The aim is to find the biaxial strain in the (0001) plane at which the density of RuMo (WC type) reaches 11.29 g/cm³, within 0.02 g/cm³. Calculations with PET-MAD-S 1.6 in UPET answer this. Each calculation must use one of the settings -0.8, 0, +0.8 and +1.6 %. Settings outside this list are not available.

Starting at 0 %, the calculation returns 11.19 g/cm³. The value obtained so far was too low. It is known that stretching a crystal usually lowers its density. The next run therefore used −0.8 %, on the side this points to. It gave 11.29 g/cm³. This result lies within the tolerance, so the search ends here.